Which of 8 crystals that contain mercury has a maximum zone-centre phonon frequency without LO shift of 259.79 cm⁻¹, within 4.00 cm⁻¹? Runs with PET-OMat-S in UPET test one candidate at a time. Known values of bulk modulus from earlier calculations are given in the table for each candidate.

| candidate | bulk modulus (GPa) |
|---|---|
| CdHgS2 (P-4m2) | 51.1 |
| Mg4Hg2SeS5 (P3m1) | 50.8 |
| Zn5HgS6 (Pm) | 65.1 |
| Cd5Hg3SeS7 (R3m) | 50.2 |
| MgHgO2 (P3m1) | 89.8 |
| Mg2Hg2SeS3 (P3m1) | 49.6 |
| MgHgS2 (P3m1) | 52.9 |
| Hg5SeS4 (Cm) | 47.4 |

For crystals that contain mercury, earlier results link bulk modulus and maximum zone-centre phonon frequency without LO shift. A higher bulk modulus mostly comes with a higher maximum zone-centre phonon frequency without LO shift. The choice below follows this. First candidate: Zn5HgS6. Its maximum zone-centre phonon frequency without LO shift comes out at 325.55 cm⁻¹. Above the target. Next candidate: CdHgS2, with a lower bulk modulus of 51.1 GPa. Result: 263.34 cm⁻¹. The result is within the tolerance. This crystal is the answer. The search took two runs.